Which of 11 crystals of space group P-6m2 has an elastic constant C33 of 225.4 GPa, within 10.0 GPa? To find out, the elastic constant C33 is calculated for one candidate at a time with PET-MAD-S 1.6 in UPET.

The table below lists, for each candidate, the mean nearest-neighbour distance obtained in earlier calculations.

| candidate | mean nearest-neighbour distance (Å) |
|---|---|
| BaAlGe | 2.8783 |
| Ca2Cu2AsP | 2.5910 |
| Nb6AlSiC4 | 2.2934 |
| ScTaP2 | 2.5599 |
| Ba2Li2CS | 2.6302 |
| Ti4ZnGeC2 | 2.2749 |
| SnPbAs2 | 2.8184 |
| Y2TlAs3 | 2.9179 |
| Ta4NbP5 | 2.5301 |
| TiRuWC | 2.2570 |
| InCuPd2 | 2.5937 |

In earlier results for crystals of space group P-6m2, a larger mean nearest-neighbour distance has mostly been accompanied by a lower elastic constant C33. We use this trend to decide which of the candidates to examine.

The search begins with Nb6AlSiC4, which yields 302.0 GPa. That result is too high, so a crystal with a larger mean nearest-neighbour distance comes next: Ta4NbP5, whose mean nearest-neighbour distance is 2.5301 Å. It gives 367.2 GPa. With Ta4NbP5, the value moved away from the target rather than toward it. This shows that the mean nearest-neighbour distance is not the only factor, and the search goes on. Since the value lies above the target, we turn to a crystal with a larger mean nearest-neighbour distance, namely SnPbAs2 with 2.8184 Å, and obtain 101.9 GPa. A linear estimate from the last two results places the target at a mean nearest-neighbour distance of roughly 2.6842 Å. Among those left, Ba2Li2CS, with 2.6302 Å, is nearest, and its result is 61.2 GPa. The result for Ba2Li2CS moved away from the target, against the rule of thumb, so the mean nearest-neighbour distance is clearly not all that counts. The search continues nonetheless. Since the value lies below the target, we turn to a crystal with a smaller mean nearest-neighbour distance, namely ScTaP2 with 2.5599 Å, and obtain 232.2 GPa. This is within the tolerance around the target of 225.4 GPa, so the crystal sought has been found.